We run LAMMPS with rigid-ion Morse at several values of the pressure until the maximum zone-centre phonon frequency without LO shift of Si3GeO8 (Immm) lies within 2.00 cm⁻¹ of 1059.51 cm⁻¹. The setup permits runs at 0, 2, 4, 6 and 8 GPa. No intermediate or further settings enter the calculation.

We begin with a run at 0 GPa. It gives 1035.38 cm⁻¹.

The value from the first run is too low. That run used an extreme setting, so the search moves to the one side left open and tries 2 GPa. The result is 1044.00 cm⁻¹.

From a linear estimate through the last two points, the target lies at about 5.6 GPa. At the nearest setting, 6 GPa, we find 1060.73 cm⁻¹.

That meets the tolerance, so no further run is needed.